Calculations in GPAW with PBEsol are used here. They should find the pressure at which GeBi2Te2S2 (I-4m2) reaches a mean nearest-neighbour distance of 2.767 Å, within 0.006 Å. We may pick from 0, 2, 4, 6 and 8 GPa. No other setting can be run.

The search begins at 0 GPa, with a result of 2.804 Å. We know that pressure usually brings the atoms closer together. The current value is too high. This points to 4 GPa as the next setting. The result is 2.739 Å.

Next comes a linear estimate. The last two runs point to about 2.3 GPa. At 2 GPa, the closest setting, the result is 2.769 Å. That is close enough to 2.767 Å. The search stops after three runs.

All runs so far appear in the next table. They are given in the order in which they were made.

```
pressure (GPa),mean nearest-neighbour distance (Å)
0,2.804
4,2.739
2,2.769
```